The task is to find a share of Se replaced by S for ZrHf2Se6 (single layer). At that share of Se replaced by S, the lattice parameter a should be 6.38 Å, within 0.01 Å. Calculations with PBEsol in the unnamed plane-wave code answer this. The settings at which a calculation may be performed are restricted to 0, 33.3, 50, 83.3 and 100 %.

At 50 %, the first run yields 6.35 Å. The value is too low. With one run, the direction is open. A second run at 33.3 % yields 6.38 Å. The target is met within the tolerance. That ends the search after two runs.